SiC (zinc blende): setting the mean nearest-neighbour distance by pressure

The goal is the pressure at which SiC (zinc blende) has a mean nearest-neighbour distance of 1.889 Å, to within 0.002 Å. Runs use PBE in SIESTA. Settings available for runs: 0, 5, 10 and 15 GPa. Intermediate values are not covered.

A first run at 10 GPa yields 1.877 Å. So far the result is too low. It is known that pressure usually brings the atoms closer together, so 5 GPa is the next setting to try. It gives 1.890 Å. This matches the target of 1.889 Å within tolerance. The search stops after two runs. Exactly 1.889 Å would need about 5.38 GPa, interpolated from the runs.